Calculations with r2SCAN+SOC in VASP are used to determine the pressure at which the minimum direct gap of TiPtGe (half-Heusler) equals 1.970 eV, within 0.008 eV. Calculations can be carried out at the following settings only: 0, 3, 6 and 12 GPa.

First, the calculation is carried out at 0 GPa. The result is 1.871 eV. The value from the first run, made at a limiting setting, is too low. The search is thus confined to one side, and 3 GPa is tried next, giving 1.919 eV.

If the last two points are joined by a straight line, the target is met at roughly 6.2 GPa. At 6 GPa, the nearest setting that can be used, the result is 1.965 eV. The target of 1.970 eV is thus met within the tolerance, and the search is complete after three runs.